Target: an in-plane stress of −0.882 GPa ± 0.200 GPa for Si (diamond), by adjusting the biaxial strain in the (001) plane. Calculations: SCC-DFTB, DFTB+ 25.1. The calculations can be run at -1, -0.5, +0.5 and +1 % and at no other settings.

At +0.5 %, the calculation gives 0.834 GPa. So far the result is too high. It is known that more stretching needs more tensile stress, so −0.5 % is the next setting to try. It gives −0.852 GPa. This meets the target of −0.882 GPa within tolerance, and the search ends after two runs in total.